Biaxial strain in the (001) plane needed for a target volume per atom in ZrN (rock salt)

At which biaxial strain in the (001) plane does the volume per atom of ZrN (rock salt) reach 12.199 Å³, within 0.030 Å³? Calculations with PBEsol in VASP 6.6.1 answer this. Values are available at -1, 0, +1 and +2 %. Other settings have no entries.

Run 1 is at 0 %. The result is 11.809 Å³. So far the result is too low. We know that stretching a crystal usually gives it more volume. This points to +1 %, which gives 12.003 Å³. The last two runs give a linear estimate of about +2.0 %. The next run is at +2 %, the nearest available setting. It gives 12.199 Å³. The result is within the tolerance, so no further run is needed.

The following table gives every run in order.

| strain (%) | volume per atom (Å³) |
|---|---|
| 0 | 11.809 |
| 1 | 12.003 |
| 2 | 12.199 |